# Required strain along [010] under uniaxial stress for a given volume per atom of TiPt3Si3Ge (Pm)

I want to know at what strain along [010] under uniaxial stress the volume per atom of TiPt3Si3Ge (Pm) comes to 15.566 Å³, within 0.010 Å³, and I determine this from PET-MAD-S 1.6 calculations run in UPET. For this check, calculations are possible at -2, -1, 0, +1 and +2 % only, and I cannot add intermediate settings.

Starting point: -1 %, with a result of 15.521 Å³. It is known that stretching a crystal usually gives it more volume. The value I have is too low, so I stepped to +1 % on the appropriate side and obtained 15.630 Å³.

A linear estimate from the last two points puts the target near -0.2 %. I ran the closest setting, 0 %, and got 15.569 Å³. This is close enough to the target of 15.566 Å³, and the search ends after three runs.